Selection of a crystal by work function from films with (010) faces

We sought, among 14 films with (010) faces, a crystal with a work function of 4.189 eV to within 0.040 eV. Candidates were calculated one after another with PBEsol using VASP. The following table gives the mean nearest-neighbour distance of the candidates, taken from earlier calculations.

```
candidate,crystal structure,film,mean nearest-neighbour distance (Å)
Zr2NiPt(010),Amm2,10.1 Å,2.64
HfWO4(010),Cmmm,13.9 Å,1.99
NaO2(010),Pnnm,13.9 Å,1.67
Al3Ni(010),P2_1/m,8.6 Å,2.44
In2Pd(010),I4/mmm,3.7 Å,2.73
WMo3Si8(010),Immm,11.7 Å,2.54
CoNiGe2(010),Pmn2_1,15.9 Å,2.33
In2BiSb(010),P2_1/m,7.2 Å,3.11
NiPdGe2(010),P2_1/m,7.0 Å,2.35
GaNi2Bi(010),Pmc2_1,18.0 Å,2.43
Fe2Sb3P(010),–,"13 Å, P at the surface",2.39
TaNbP4(010),Cm,9.7 Å,2.40
NiPdSi2(010),P2_1/m,8.5 Å,2.28
TiAl3CuPt(010),Amm2,7.4 Å,2.58
```

Earlier results for films with (010) faces show that those with a larger mean nearest-neighbour distance mostly have a smaller work function. This trend was used to guide the choice among the candidates. The search started with Fe2Sb3P(010), whose work function comes out as 4.685 eV. To lower the result, we selected a crystal with a larger mean nearest-neighbour distance: Zr2NiPt(010), at 2.64 Å. Its calculation yields 3.799 eV. Linear estimation from the two most recent results points to a mean nearest-neighbour distance of about 2.53 Å. Among the remaining crystals, WMo3Si8(010), with 2.54 Å, is closest and gave 4.483 eV. A straight line through the two most recent results meets the target at a mean nearest-neighbour distance near 2.58 Å. The nearest remaining candidate, TiAl3CuPt(010) with 2.58 Å, gives 4.191 eV. With the tolerance met, this crystal is identified as the one sought.